Task: find the strain along [0001] under uniaxial stress at which NiO2 (CdI2 type) has a volume per atom of 9.643 Å³, give or take 0.030 Å³. Each run uses PET-OMAD-S+D3(BJ) in UPET 0.3.1. We can only run the calculations at -3, -1.5, 0, +1.5 and +3 %.

The first run is at 0 %. It gives 9.757 Å³.

So far the value is too high. Since stretching a crystal usually gives it more volume, the search moves to -1.5 %. The result is 9.635 Å³.

The result of 9.635 Å³ at -1.5 % is within tolerance. That took two runs in all.